Here is how I searched 9 crystals that contain germanium for a minimum direct gap of 3.405 eV, within 0.100 eV. The runs used MS2 in VASP 6.6.1, one candidate at a time. Earlier calculations give the mean nearest-neighbour distance for each candidate:

| candidate | structure | mean nearest-neighbour distance (Å) |
|---|---|---|
| SiGe7 | Pmm2 | 2.43 |
| Mg2GeO4 | spinel | 1.88 |
| Si3Ge | Pmc2_1 | 2.35 |
| Mg2Ge | antifluorite | 2.76 |
| Cs2PtGe2 | P-3m1 | 2.81 |
| Si3Ge5 | P3m1 | 2.40 |
| ZrSi2GeO8 | C2/m | 1.82 |
| CaGeSn2O6 | P4/mmm | 2.17 |
| TiGeO3 | Amm2 | 1.85 |

Among crystals that contain germanium, a larger mean nearest-neighbour distance mostly goes with a smaller minimum direct gap. That guides the choice here.

Mg2Ge came first, with a result of 1.469 eV. Too low. Next was CaGeSn2O6, with a smaller mean nearest-neighbour distance of 2.17 Å. The result was 2.716 eV. The last two results, on a straight line, call for a mean nearest-neighbour distance near 1.84 Å. Among the remaining crystals, TiGeO3 is closest with 1.85 Å. Its result was 2.422 eV. The rule of thumb failed for TiGeO3. Its result moved away from the target, so mean nearest-neighbour distance doesn't decide everything. The search went on. Since the value is too low, the next candidate should have a smaller mean nearest-neighbour distance. For ZrSi2GeO8 (1.82 Å), the result is 3.417 eV. This one fits, so I stopped here.